## Finding a crystal with a set mean nearest-neighbour distance among crystals that contain tantalum

Of 12 crystals that contain tantalum, we looked for one with a mean nearest-neighbour distance of 2.6271 Å to within 0.0200 Å, calculating the mean nearest-neighbour distance with optB88-vdW in VASP 6.6.1 for one candidate at a time. The known mean atomic mass of all candidates is given below.

| candidate | structure | mean atomic mass (u) |
|---|---|---|
| TaZn2 | cubic Laves | 104 |
| Ta4NbC5 | I4/mmm | 88 |
| HfTa2NbAl2Co6 | P3m1 | 87 |
| TaNbW2 | Heusler | 160 |
| TaAs | I4_1md | 128 |
| TaSnS4 | P-6m2 | 71 |
| Hf2Ta3C5 | R-3m | 96 |
| TaP | I4_1md | 106 |
| TaN | WC type | 97 |
| TiTaW2 | Heusler | 149 |
| TaInO4 | P2/c | 60 |
| TaNbRu2 | P4/mmm | 119 |

Earlier results for crystals that contain tantalum showed that those with a higher mean atomic mass mostly had a larger mean nearest-neighbour distance, and this guided the choice.

We started with Hf2Ta3C5, which gave 2.2624 Å.

To bring the value up, we picked TiTaW2, with a higher mean atomic mass of 149 u, and obtained 2.7786 Å.

Following a straight line through the last two points to a mean atomic mass of about 133 u, we chose TaAs (128 u). The result was 2.6287 Å.

This was the crystal the search had been looking for, found after three runs.